Control of the band gap of AlGaAsP (Pmm2) by the biaxial strain in the (001) plane

To find where the band gap of AlGaAsP (Pmm2) equals 0.927 eV within 0.020 eV, we vary the biaxial strain in the (001) plane and calculate each setting with LDA in SIESTA. We compute this quantity only at -3, -2, -1 and 0 %.

We start at 0 % and obtain 1.136 eV.

The search starts at one end of the range, where the value turns out too high. The remaining settings all lie on one side, and the run with −2 % returns 0.935 eV. The result meets the tolerance, and no further runs are needed.